### ZrS (P4/nmm): finding the biaxial strain in the (100) plane that gives a wanted Fermi velocity

At what biaxial strain in the (100) plane does the Fermi velocity of ZrS (P4/nmm) reach 4.96 ×10⁵ m/s, within 0.02 ×10⁵ m/s? Calculations with r2SCAN in VASP 6.6.1 were used to find out. Bear in mind that we can only look at -1, 0, +1 and +2 %, since those are the settings for which runs can be done here.

At 0 %, the starting point, the result is 5.07 ×10⁵ m/s.

The value is above the target. With only one point the direction is not yet known, so we tried -1 % next and got 5.29 ×10⁵ m/s.

Since the value moved away from the target, the next run was made at +1 %, on the other side. The result is 4.95 ×10⁵ m/s.

That is close enough to the target of 4.96 ×10⁵ m/s, and the search ends.

For reference, here are the runs from this entry in the order in which they were done.

| strain (%) | mean Fermi velocity (×10⁵ m/s) |
|---|---|
| 0 | 5.07 |
| -1 | 5.29 |
| 1 | 4.95 |